Take NiO2 (CdI2 type). We change its strain along [1-100] under uniaxial stress until the band gap is 1.11 eV, within 0.01 eV. The calculations are PBEsol+DMFT, done in w2dynamics. One point on the geometry. The structures come from an earlier relaxation with HSE06+D3. DMFT describes the paramagnet at 600 K. Nothing between the listed points is computed. The available settings are -1.6, -0.8, 0, +0.8 and +1.6 %.

The search begins at -0.8 %, which gives 1.17 eV. Too high. With only one point, the direction is unclear. A second run at 0 % gives 1.16 eV. That step went the right way, but not far enough. So we go further, to +0.8 %. It gives 1.11 eV. That result falls inside the tolerance. The search ends here, with three runs in total.